## Which of the crystals that contain mercury has the wanted transverse speed of sound

This search looks among 13 crystals that contain mercury for one with a transverse speed of sound of 2.242 km/s, within 0.040 km/s. Candidates are calculated one by one with PBE in Quantum ESPRESSO. The table below shows the mean nearest-neighbour distance for each candidate. The values come from earlier calculations.

| candidate | mean nearest-neighbour distance (Å) |
|---|---|
| MgZn2HgS4 (P3m1) | 2.4124 |
| Zn2CdHgS4 (P3m1) | 2.4334 |
| CsHgCl3 (cubic perovskite) | 2.9242 |
| LaHg (CsCl type) | 3.3900 |
| Be3HgS4 (P3m1) | 2.1496 |
| Zn2CdHgSe4 (P-42m) | 2.5473 |
| CdHgSeS (Pmm2) | 2.6114 |
| YHg (CsCl type) | 3.2274 |
| BaHg (CsCl type) | 3.6423 |
| LiHg (CsCl type) | 2.8920 |
| Mg3HgSeS3 (P3m1) | 2.5074 |
| HgSe (zinc blende) | 2.7124 |
| Mg3HgS4 (P3m1) | 2.4846 |

Among crystals that contain mercury, a larger mean nearest-neighbour distance mostly goes with a lower transverse speed of sound. This follows from earlier results and guides the search. First, Mg3HgSeS3 is calculated. The result is 2.139 km/s. This is under the target. Next is Zn2CdHgS4, with a smaller mean nearest-neighbour distance of 2.4334 Å. The result is 2.068 km/s. For Zn2CdHgS4, the value moved away from the target. The rule of thumb fails here, and the mean nearest-neighbour distance alone does not decide the result. The search continues. Since the value is too low, we move to a smaller mean nearest-neighbour distance. The candidate is MgZn2HgS4 (2.4124 Å), which gives 2.244 km/s. This crystal is the one we looked for. The search ends here.